At which share of P replaced by As does the lattice parameter a of La2Be3P4 (P-6m2) come to 7.4066 Å, within 0.0100 Å? Calculations with PBE in VASP give the answer. Results can be looked up for the settings 0, 25, 50, 75 and 100 %, but not for any intermediate setting.

A first calculation at 75 % yields 7.6528 Å. Too high. Since one point says nothing about the direction, we make a second run at 100 %, which gives 7.6958 Å. The value moved in the wrong direction. A run on the other side, at 25 %, gives 7.4999 Å. The last step went the right way but not far enough, so the next run is at 0 %, further on. It gives 7.4111 Å. This meets the target within the tolerance. In total the search took four runs.